The question is at what share of Sb replaced by As the lattice parameter a of GaIn4Sb5 (Imm2) reaches 4.43 Å, to within 0.01 Å. It is answered by calculations with PBEsol in GPAW. Worth bearing in mind that runs are limited to 0, 40, 60, 80 and 100 %.

At 0 % the calculation returns 4.55 Å. Value too high on the first run, at the limit of the range. With only one side left to try, 40 % is the obvious next step. It returns 4.43 Å. This meets the target of 4.43 Å to within the tolerance, and the search ends.